The aim is to identify which of 12 crystals that contain molybdenum has a density of 6.0 g/cm³ within 0.1 g/cm³. Candidates are calculated one after another with GFN1-xTB in tblite 0.8.0. Known values of the mean atomic mass for the candidates are collected in the table below.

```
candidate  structure  mean atomic mass (u)
W3MoSe5S3       P3m1                  94.9
NbWMo2S8       P-6m2                  60.4
Ti4MoN5         C2/m                  35.7
TiV2MoN4        P3m1                  37.7
WMo3Se8         Pmm2                  92.0
TaWMo2Se8       P3m1                  99.0
Ti3MoC4       I4/mmm                  35.9
W3MoSe8         Cmcm                 106.6
Mo6SbSe8         R-3                  88.6
Ru11Mo          Pmm2                 100.6
WMo2S6            Cm                  63.1
LiMo3S6        P-3m1                  48.7
```

Among crystals that contain molybdenum, earlier results show that the density is mostly higher where the mean atomic mass is higher. The candidates are chosen with this in mind.

As the first candidate, NbWMo2S8 is calculated, and its density comes out as 5.8 g/cm³. A higher mean atomic mass is sought in the next candidate because the last result lies below the target. This leads to WMo2S6, with 63.1 u, which gives 6.0 g/cm³. The search ends here, since this crystal reaches the target of 6.0 g/cm³ within the tolerance after two runs.